# Control of volume per atom in VWSeS3 (P3m1) by biaxial strain in the (0001) plane

We seek the biaxial strain in the (0001) plane for which the calculated volume per atom of VWSeS3 (P3m1) equals 17.90 Å³ within 0.04 Å³. All runs use PBE+D3(BJ) in the unnamed code. The setting can take only the values -0.8, 0, +0.8 and +1.6 %, and each run uses one of these.

We begin at +1.6 %, which yields 18.10 Å³. The value so far is too high. Since stretching a crystal usually gives it more volume, the next setting is 0 %, which gives 17.63 Å³.

A straight line through the last two runs reaches the target at about +0.92 %. The nearest available setting is +0.8 %, which gives 17.87 Å³. This is within the tolerance, so the search ends.